Which of the crystals that contain ruthenium has the formation energy we want

Goal: find, among 8 crystals that contain ruthenium, a crystal with a formation energy of −1.22 eV/atom, within 0.03 eV/atom. We run revPBE in Quantum ESPRESSO on one candidate at a time.

For guidance, this is the known mean atomic mass of each candidate:

| candidate | structure | mean atomic mass (u) |
|---|---|---|
| CoRu2Mo | P-6m2 | 89.3 |
| AlRu | CsCl type | 64.0 |
| ZrRu | CsCl type | 96.1 |
| GaRu | CsCl type | 85.4 |
| SrRu2PbO6 | Amm2 | 59.3 |
| NiRu2 | fluorite | 86.9 |
| Co2Ru4WMo | P-6m2 | 100.2 |
| CoRu2W | P-6m2 | 111.2 |

For crystals that contain ruthenium, a higher mean atomic mass has mostly gone with a higher formation energy in earlier results, so that's a useful guide here. We start with CoRu2W, and its formation energy comes out at 0.15 eV/atom. Too high. Next is AlRu, whose mean atomic mass is lower at 64.0 u, and it gives −0.63 eV/atom. The value being too high, the search turns to SrRu2PbO6, which has a lower mean atomic mass (59.3 u). Its calculated value is −1.20 eV/atom. So this is the crystal we were looking for.